**Among crystals of three elements, a crystal with the wanted formation energy**

Which of 8 crystals of three elements has a formation energy of -2.47 eV/atom, within 0.09 eV/atom? To answer this, we run PBE calculations in CP2K, one candidate at a time.

From earlier calculations, I already know the mean nearest-neighbour distance of every candidate:

| candidate | structure | mean nearest-neighbour distance (Å) |
|---|---|---|
| HfZnO3 | R-3c | 1.977 |
| Al4Ni3Pt | R3 | 2.446 |
| WTeO6 | R-3 | 1.917 |
| Al2TeC | R3m | 2.155 |
| Zr2CN | R3m | 2.172 |
| Ta2SeS | P-6m2 | 2.537 |
| Na2OsSe4 | P-62m | 2.648 |
| TiWO5 | Pmn2_1 | 1.804 |

To choose the next candidate, I rely on earlier results for crystals of three elements: those with a larger mean nearest-neighbour distance mostly have a higher formation energy. We begin the search with WTeO6. Its formation energy comes out as -1.28 eV/atom. Since the last value is too high, the next candidate is TiWO5, with a smaller mean nearest-neighbour distance of 1.804 Å. We obtain -2.50 eV/atom. The search stops here, after two runs, because this crystal meets the target closely enough.